At what biaxial strain in the (0001) plane does the band gap of CsMgCl3 (P6_3/mmc) come to 6.042 eV, give or take 0.010 eV? This search answers the question with r2SCAN+D3(BJ) calculations run in GPAW. All calculations start from structures previously relaxed with PBE. Runs are available at -3.6, -2.4, -1.2 and 0 % and at no other settings.

Starting at 0 %, we get a result of 5.902 eV.

With the starting setting at the edge of what is available and its result below the target, the search can only proceed in one direction. It moves to -2.4 %, where the calculation returns 6.042 eV.

This is within the tolerance, so the search is complete.